For LaAlO3 (cubic perovskite) I look for the strain along [111] under uniaxial stress that brings the minimum direct gap to 4.454 eV within 0.020 eV. The runs are G0W0@PBE calculations done in ABINIT 10.8.3. The structures used here had been relaxed beforehand with PBEsol, not with the method of the calculations themselves. Only the settings -4.5, -3, -1.5 and 0 % are open to calculation.

A first calculation at 0 % yields 4.783 eV. The first run used a setting at one end of the available range, and its result was too high. Only the settings on one side of it are left, so I run −3 % next. It gives 4.575 eV. Drawing a straight line through the two latest results, I expect the target at roughly −4.7 %. The nearest setting I can use is −4.5 %. It gives 4.464 eV. This is within the tolerance, so I stop here.

The following table collects the runs I have described, kept in the order I ran them.

```
strain (%)	minimum direct gap (eV)
0	4.783
-3	4.575
-4.5	4.464
```